We look for the share of Pt replaced by Au that brings the longitudinal speed of sound of Pt (fcc) to 3.296 km/s within 0.050 km/s, calculating with PBEsol in Quantum ESPRESSO. Calculations are available only at the following settings: 0, 25, 50, 75 and 100 %.

At 0 %, the starting point, the calculation gives 4.201 km/s. The value obtained at the extreme setting used first is too high. This leaves only the settings on one side to be examined, beginning with 25 %, for which the calculation gives 4.062 km/s. The last step was not yet far enough. The next setting, 50 %, lies beyond it and gives 3.745 km/s. A linear estimate from the last two points puts the target near 85 %, so the run is made at 75 %, the closest setting available, and gives 3.459 km/s. From the last two results a linear estimate of 89 % follows. The nearest available setting to this is 100 %, which gives 3.292 km/s. This value satisfies the tolerance, so the protocol stops at this point.